### Search over biaxial strain in the (001) plane for a target density in CdHgSeS (Pmm2)

Calculations with PBE in VASP 6.6.1 were run to find the biaxial strain in the (001) plane that brings the density of CdHgSeS (Pmm2) to 6.176 g/cm³, within 0.008 g/cm³. Runs are restricted to 0, +1.2, +2.4 and +3.6 %, and no intermediate settings can be computed.

The search begins at +2.4 %, which gives 6.128 g/cm³. So far the value is too low. Since stretching a crystal usually lowers its density, the next setting lies on the side that corrects this, and 0 % gives 6.198 g/cm³. According to a straight line through the last two runs, about +0.8 % should meet the target. The run at +1.2 %, the closest setting, gives 6.160 g/cm³. Here no available setting meets the tolerance. The target of 6.176 g/cm³ falls between the results for the adjacent settings 0 % and +1.2 %. The closest result is 6.160 g/cm³, from +1.2 %. On a straight line between the two, the target would lie at about +0.7 %.